Crystals that contain mercury: search for a given Debye temperature

Among 13 crystals that contain mercury, we looked for a Debye temperature of 133.2 K to within 5.0 K, calculating one candidate at a time with Stillinger-Weber in LAMMPS 22 Jul 2025. Earlier calculations had given the volume per atom for every candidate, as shown in the following table.

| candidate | structure | volume per atom (Å³) |
|---|---|---|
| Zn5HgTe4Se2 | P3m1 | 27.16 |
| Hg4Te3Se | P-43m | 32.25 |
| Zn5HgSe2S4 | P3m1 | 21.67 |
| ZnCd4HgTe6 | Pm | 32.93 |
| Hg4TeSeS2 | Cm | 27.76 |
| ZnHg5SeS5 | P2 | 24.66 |
| Hg6TeSeS4 | P3m1 | 26.81 |
| Cd2HgSeS2 | P3m1 | 25.85 |
| Hg4TeSe3 | P3m1 | 29.46 |
| HgZnTe2 | R3m | 30.88 |
| ZnHg2Te3 | I2_12_12_1 | 29.95 |
| Hg2SeS | P3m1 | 26.57 |
| Cd3Hg3Te2SeS3 | P31m | 28.15 |

Among crystals that contain mercury, a larger volume per atom had mostly gone with a lower Debye temperature in earlier results, and we chose candidates accordingly.

First calculated was Hg2SeS, with a Debye temperature of 182.7 K. The value was above the target. We moved to a larger volume per atom and took ZnHg2Te3 (29.95 Å³), which gave 131.4 K. The result was within the tolerance, and the search ended with this crystal.